### Determination of the thickness of a film with (0001) faces at which Cs (hcp) attains a specified density of states near the Fermi level

Calculations with PBE, carried out in FLEUR MaX-R8.1, were used to determine the thickness of a film with (0001) faces at which the density of states near the Fermi level of Cs (hcp) equals 1.259 states/eV per atom within 0.008 states/eV per atom. The search is restricted to the computed settings, namely 4.4, 8.8, 13.2 and 17.6 Å.

The search begins at 13.2 Å, where the result is 1.233 states/eV per atom. This is below the target. Since one run does not show which direction to take, a second run is made at 17.6 Å, giving 1.254 states/eV per atom. The search therefore ends, having required two runs in total.